# Strain along [0001] under uniaxial stress needed to reach a target mean nearest-neighbour distance for Te (P3_121)

Goal: find the strain along [0001] under uniaxial stress at which Te (P3_121) has a mean nearest-neighbour distance of 2.8074 Å within 0.0010 Å, using HSE06 calculations in VASP 6.6.1. Runs are possible only at -1.2, 0, +1.2 and +2.4 %.

First run: -1.2 %, giving 2.7880 Å. Next is +1.2 %, chosen because stretching a crystal usually moves its atoms apart and the value so far is too low. It gives 2.8010 Å. From the last two results, a straight line suggests roughly +2.4 %. The nearest choice is +2.4 %, which gives 2.8070 Å. This falls within the tolerance, so the search for 2.8074 Å ends with three runs.